Among 12 point defects in crystals that contain sulfur, the aim is to find one whose change in volume per atom equals −0.940 % to within 0.200 %. Candidates are calculated one after another with PET-MAD-S 1.6+D3(BJ) in UPET. Earlier calculations provide the distance to the site's neighbours for all candidates. These values are collected below.

\begin{tabular}{lrrr}
\hline
candidate & crystal structure & defect & mean distance to neighbours (Å) \\
\hline
WMoSe2S2 & R3m & Sb-doped, cell of 24 atoms & 2.7443 \\
HfSn3SeS7 & Pm & Al-doped, cell of 24 atoms & 2.4691 \\
PtSnSe2S2 & Pm & P-doped, cell of 24 atoms & 2.4391 \\
NbS3 & P-1 & Ta-doped, cell of 32 atoms & 2.5448 \\
Cu2ZnSnS4 & I-4 & Mg-doped, cell of 32 atoms & 2.4262 \\
ZrSnS4 & P2/m & Se-doped, cell of 24 atoms & 2.7015 \\
Sn2SeS3 & P3m1 & 16.7\% I & 3.0840 \\
TiSn3SeS7 & P3m1 & Bi-doped, cell of 36 atoms & 2.6952 \\
Hf3SeS5 & P3m1 & 20\% Bi & 3.1205 \\
WMo3Se5S3 & P3m1 & 11.1\% N & 2.0307 \\
MoS2 & P6\_3/mmc & Si-doped, cell of 24 atoms & 2.4916 \\
ZrHfS4 & P2/m & Cl-doped, +2\% biaxial strain in the (100) plane, cell of 24 atoms & 2.7239 \\
\hline
\end{tabular}

The choice of candidates is guided by earlier results for point defects in crystals that contain sulfur, in which a larger distance to the site's neighbours mostly coincides with a larger change in volume per atom.

The search starts with Al-doped HfSn3SeS7, whose change in volume per atom comes out as −2.389 %. To raise the value, the next candidate is Bi-doped TiSn3SeS7, with a larger distance to the site's neighbours of 2.6952 Å. Its result is 0.652 %. The last two results, joined by a straight line, point to a distance to the site's neighbours of about 2.5768 Å. Ta-doped NbS3, with 2.5448 Å, is the closest remaining candidate and gives −0.133 %. Too high a value calls for a smaller distance to the site's neighbours, so Si-doped MoS2 (2.4916 Å) follows. It gives −1.050 %. The crystal therefore meets the requirement, and no further candidate is examined.